The target is a band gap of 2.62 eV, within 0.10 eV, among 9 crystals that contain zinc. Each candidate's band gap is calculated in turn with PBE in CP2K. Earlier calculations already give the formation energy of every candidate. They are listed below.

\begin{tabular}{lrr}
\hline
candidate & structure & formation energy (eV/atom) \\
\hline
CaZn2Ga2 & P4/nmm & -0.3421 \\
Zn2Ni2AsP & P4mm & -0.0815 \\
Ca8ZnCdO10 & R-3m & -2.5801 \\
MgZn2O3 & P2\_1/m & -1.7166 \\
Nb2ZnCdO7 & C2 & -2.1205 \\
ZnGa2Te4 & I-4 & -0.4015 \\
ZnSiN2 & P-6m2 & 0.0636 \\
ZnSi2GeP4 & I-4 & -0.0967 \\
Zn5TeS4 & I-4m2 & -0.7345 \\
\hline
\end{tabular}

Earlier results for crystals that contain zinc point to a rule that holds for most of them: a higher formation energy goes with a smaller band gap. The candidates were picked on that basis. The search begins with ZnGa2Te4, whose band gap is 0.98 eV. The result is below the target, so I took MgZn2O3, with a lower formation energy of −1.7166 eV/atom. It gives 1.63 eV. Too low. I moved to a lower formation energy with Ca8ZnCdO10 (−2.5801 eV/atom), which gives 2.59 eV. The target is met by Ca8ZnCdO10, with 2.59 eV, after three runs in total.